The aim was to find which of 13 films with (11-20) faces had an electron affinity of 4.14 eV, within 0.07 eV. The electron affinity was calculated for one candidate at a time with PBE in VASP 6.6.1. Values of the band gap were available from earlier calculations for all candidates. They are collected in the table below.

\begin{tabular}{lrrr}
\hline
candidate & crystal structure & film & band gap (eV) \\
\hline
In2SbAs(11-20) & R3m & 6.8 Å & 0.39 \\
Al3In2Sb4As(11-20) & R3m & 4.4 Å & 1.38 \\
Mg3ZnO4(11-20) & P3m1 & 4.9 Å & 2.26 \\
HfSiC2(11-20) & P6\_3mc & 6.6 Å & 0.93 \\
Zn3Se2S(11-20) & P3m1 & 6.0 Å & 2.07 \\
Ga3AsP2(11-20) & P3m1 & 5.9 Å & 0.45 \\
Al2GaSb2As(11-20) & P3m1 & 4.3 Å & 1.50 \\
Ge(11-20) & P6\_3/mmc & 10.0 Å, H-capped & 1.01 \\
GdInN2(11-20) & R-3m & 3.5 Å & 0.27 \\
ZnCdBrN(11-20) & R3m & 3.5 Å & 0.35 \\
Si6GeC(11-20) & P3m1 & 3.7 Å & 0.76 \\
CsKBr2(11-20) & R-3m & 5.0 Å & 4.08 \\
BN(11-20) & wurtzite & 6.4 Å & 3.60 \\
\hline
\end{tabular}

Among films with (11-20) faces, a larger band gap mostly went with a smaller electron affinity in earlier results, and the search made use of this. The search began with BN(11-20), whose electron affinity came out as 2.87 eV. Since the value was too low, Al2GaSb2As(11-20) was calculated next, as its band gap of 1.50 eV was smaller. The result was 3.66 eV. This was too low, so a crystal with a smaller band gap came next: HfSiC2(11-20), with a band gap of 0.93 eV. It gave 2.75 eV. Against expectation from the band gap, the result for HfSiC2(11-20) moved away from the target. The search continued with other candidates. Being too low, this pointed to a crystal with a smaller band gap. The choice was ZnCdBrN(11-20), with 0.35 eV, and it gave 4.15 eV. This was the crystal that had been looked for, and the search ended after four runs.